At which share of Pb replaced by Sn does the density of ZnCdPb3Se5 (Cm) come to 6.4 g/cm³, within 0.1 g/cm³? I used PET-OMat-S calculations in UPET to find out. Only the settings 0, 33.3, 66.7 and 100 % are open to calculation here.

My first run was at 33.3 %, and the result is 6.8 g/cm³. Too high, but from one run alone I could not tell which way to move. A second run at 100 % gives 5.9 g/cm³.

The linear estimate from the last two runs is about 63 %. I used 66.7 %, the nearest setting available, and it gives 6.4 g/cm³. With this result the search is finished, after three runs in total.